The strain along [11-20] under uniaxial stress at which BaNa2MgPNO8 (P3) reaches the wanted volume per atom

Our aim was to tune the strain along [11-20] under uniaxial stress until the volume per atom of BaNa2MgPNO8 (P3) came within 0.01 Å³ of 11.96 Å³. All runs were done in UPET 0.3.1 with PET-OMAD-S. The calculations could be done at 0, +1.2, +2.4 and +3.6 % only.

The run at 0 % comes out at 11.80 Å³. So far the value is too low. We know that stretching a crystal usually gives it more volume, so the next step was +1.2 %, which gave 11.85 Å³. A linear estimate based on the last two runs gives about +3.8 %. We ran +3.6 %, as close to that as possible, and obtained 11.97 Å³. We stopped here, since this result is within the tolerance. In total the search took three runs.